We search 9 crystals of space group Cm for one with a Debye temperature of 393.11 K, within 7.00 K. Each candidate is calculated in turn with MACE-MPA-0 in MACE 0.3.16. The volume per atom of each candidate is known from previous calculations and is given in the table.

```
candidate	volume per atom (Å³)
TiTa5N3	13.34
Al2CoPd6	14.63
Al6Ga2As7P	23.11
AlGa2In3Sb6	32.84
Cd6TeSe4S	30.59
AlGa3InSbAs4	26.01
Co2NiRuSi8	13.61
BaSrSb2O6	15.42
Si10GePb	22.06
```

For crystals of space group Cm, earlier results suggest that as the volume per atom rises, the Debye temperature tends to fall. That helps in choosing which candidate to try.

1. For AlGa2In3Sb6, the first candidate, the Debye temperature is 208.56 K.
2. This is too low, so we go to a crystal with a smaller volume per atom: Al2CoPd6, whose volume per atom is 14.63 Å³. It gives 300.75 K.
3. Too low, so we pick a smaller volume per atom. For TiTa5N3, with 13.34 Å³, we get 392.80 K.

This crystal meets the target of 393.11 K, so the search stops after three runs.